The question here is at which thickness of a film with (11-20) faces the density of states near the Fermi level of HfTi2 (P-6m2) reaches 1.93 states/eV per atom, within 0.02 states/eV per atom. I answered it with PBEsol calculations in VASP 6.6.1. Only a fixed set of settings could be run, namely 4.7, 7, 9.3 and 11.6 Å.

A first run at 11.6 Å resulted in 1.45 states/eV per atom. At the extreme setting used first, the result came out too low. This left settings on one side only, and the following run, at 7 Å, gave 1.85 states/eV per atom. The last step went the right way but not far enough, so I continued to 4.7 Å, which gave 1.92 states/eV per atom. With this value inside the tolerance, I ended the search, having made three runs.

The table below collects each of these runs in chronological order.

\begin{tabular}{lr}
\hline
thickness (Å) & DOS within 0.2 eV of the Fermi level (states/eV per atom) \\
\hline
11.6 & 1.45 \\
7 & 1.85 \\
4.7 & 1.92 \\
\hline
\end{tabular}